Let us find the biaxial strain in the (0001) plane at which Al2O3 (R-3c) reaches a maximum zone-centre phonon frequency without LO shift of 716.44 cm⁻¹, to within 2.00 cm⁻¹. We try settings one at a time, calculating each with Quantum ESPRESSO at the PBEsol level. The available settings are limited to 0, +0.8, +1.6 and +2.4 %.

Run one is at +2.4 % and yields 698.97 cm⁻¹. We began at one end of the range and got a value below the target. The search can only continue in one direction now. Trying +1.6 % gives 709.85 cm⁻¹.

A linear estimate from the last two runs puts the target at roughly +1.12 %. The nearest setting we can use is +0.8 %, which gives 721.01 cm⁻¹. The search ends without a match. The target of 716.44 cm⁻¹ falls between +0.8 % and +1.6 %, two neighbouring settings, and neither is close enough. The better of them is +0.8 %, at 721.01 cm⁻¹. A straight line between their results crosses the target at about +1.13 %.